Among 10 crystals that contain cadmium, one with a maximum zone-centre phonon frequency without LO shift of 507.77 cm⁻¹, within 10.00 cm⁻¹, is sought. Calculations use MACE-MPA-0 in MACE, one candidate per run.

Candidate mean nearest-neighbour distances from earlier calculations are tabulated below.

| candidate | structure | mean nearest-neighbour distance (Å) |
|---|---|---|
| CdAuSn8 | C222 | 2.9339 |
| Li4CdAu2Sn | R3m | 2.8041 |
| Mg2ZnCdS4 | P4mm | 2.5762 |
| Mn2CdFe4Sn | R-3m | 2.5790 |
| Ca2ZnCdO4 | Cm | 2.1286 |
| Cd2AgCCl | P4/mmm | 2.4590 |
| CdNi2O4 | spinel | 2.0175 |
| MgZn8CdO10 | P3m1 | 2.0110 |
| TbCdAs | P-6m2 | 2.8478 |
| Zn3CdO4 | P-4m2 | 2.0367 |

Earlier results for crystals that contain cadmium show that a larger mean nearest-neighbour distance mostly goes with a lower maximum zone-centre phonon frequency without LO shift. This guides the choice among crystals that contain cadmium. CdAuSn8 is calculated first. Its maximum zone-centre phonon frequency without LO shift is 124.48 cm⁻¹. The last value is too low. Moving to a smaller mean nearest-neighbour distance, the next candidate is Ca2ZnCdO4, with 2.1286 Å. It gives 495.40 cm⁻¹. A straight line through the last two results places the target at a mean nearest-neighbour distance of about 2.1017 Å. Of the remaining candidates, Zn3CdO4 is nearest, at 2.0367 Å, and gives 509.91 cm⁻¹. This crystal satisfies the requirement, so no further candidates are checked. Total: three runs.